The question is which biaxial strain in the (001) plane brings the volume per atom of Al3Ga3PN5 (Cm) to 12.89 Å³, within 0.03 Å³. Runs with MACE-MPA-0 in MACE are used to find it. Each calculation must use one of the settings -1.5, 0, +1.5 and +3 %. Settings outside this list are not available.

The first run, at 0 %, gives 12.65 Å³. The last result was too low. The correction follows from the fact that stretching a crystal usually gives it more volume. The next run was made at +1.5 %. This gave 12.88 Å³. The result meets the target of 12.89 Å³ within the tolerance. No further run is needed, and the search ends after two runs.